To locate the pressure giving a mean nearest-neighbour distance of 2.4350 Å (within 0.0009 Å) for FeNi3 (Cu3Au type), a series of EAM calculations was run in LAMMPS. The grid of settings comprised 0, 2.5, 5 and 7.5 GPa only.

Starting at 0 GPa, we obtained 2.4475 Å.

Because pressure usually brings the atoms closer together, and the result up to that point was too high, 5 GPa was chosen next. It gave 2.4348 Å. The value was within the tolerance, and the search was complete after two runs.